Our task is to find, among 14 crystals of two elements, a crystal with a Fermi velocity of 3.9 ×10⁵ m/s, within 0.4 ×10⁵ m/s. Each candidate gets its own PBEsol calculation in Quantum ESPRESSO.

The table below collects the volume per atom of each candidate, as earlier calculations give it.

| candidate | structure | volume per atom (Å³) |
|---|---|---|
| CoH3 | ReO3 type | 7.4 |
| ZnO | CsCl type | 9.2 |
| LaY | WC type | 32.9 |
| InNi | R-3m | 15.7 |
| CrFe3 | P-6m2 | 10.2 |
| Al2Au | antifluorite | 18.0 |
| CoAg | P3m1 | 13.7 |
| HfPt | CsCl type | 17.8 |
| VN | WC type | 8.3 |
| InAu | WC type | 21.9 |
| FeSi | rock salt | 12.5 |
| Pt2Si | antifluorite | 15.2 |
| In2Pt | antifluorite | 21.4 |
| Ta2Ni | antifluorite | 16.9 |

Here the volume per atom helps us. For crystals of two elements, earlier results show that a larger volume per atom mostly means a higher Fermi velocity, so we pick candidates accordingly.

We begin with ZnO and get 1.5 ×10⁵ m/s.

Too low. We move to a larger volume per atom and take CoAg, whose volume per atom is 13.7 Å³. It gives 4.9 ×10⁵ m/s.

Fitting a straight line to the last two results, we land at a volume per atom of roughly 12.4 Å³. Among those left, FeSi is closest with 12.5 Å³, and it gives 2.5 ×10⁵ m/s.

Here the search comes up empty. The rule and the data so far tell us to look for a volume per atom between 12.5 Å³ and 13.7 Å³. We go through the remaining candidates, and none of them lies there. Of all the results, the value for CoAg, 4.9 ×10⁵ m/s, comes nearest.